At which biaxial strain in the (100) plane does the mean nearest-neighbour distance of ZnBeCd2Se4 (Pm) reach 2.4224 Å, within 0.0008 Å? We answer this with PBE calculations in GPAW. Runs are possible only at -0.75, 0, +0.75 and +1.5 %, so the answer is limited to these settings.

The first run, at 0 %, gives 2.4175 Å. So far the result is too low. It is known that stretching a crystal usually moves its atoms apart. This points to +0.75 % as the next setting, which yields 2.4228 Å.

With this, the target is met and the search is complete. An interpolation between the runs puts the exact value of 2.4224 Å at about +0.693 %.